Among 8 crystals of space group I-4 that contain phosphorus, we look for one whose maximum zone-centre phonon frequency without LO shift equals 372 cm⁻¹, within 30 cm⁻¹, calculating one candidate after another with SevenNet-0 in SevenNet 0.13.0.

For each candidate, earlier calculations supply the volume per atom, shown in the table that follows.

| candidate | volume per atom (Å³) |
|---|---|
| In5As4P | 28.85 |
| BPO4 | 11.03 |
| GaPO4 | 15.73 |
| Mg2SiSnP4 | 23.40 |
| Al5As4P | 22.94 |
| ZnAgPO4 | 14.32 |
| AlPO4 | 16.22 |
| Al4GaP5 | 20.87 |

Among crystals of space group I-4 that contain phosphorus, a larger volume per atom mostly goes with a lower maximum zone-centre phonon frequency without LO shift, according to earlier results. The search uses this to choose among the candidates.

1. The search begins with BPO4. Its maximum zone-centre phonon frequency without LO shift comes out at 1089 cm⁻¹.
2. To bring the result down toward the target, we choose a larger volume per atom: Al5As4P with 22.94 Å³, giving 375 cm⁻¹.

With this result, the crystal matches the target, and the search finishes.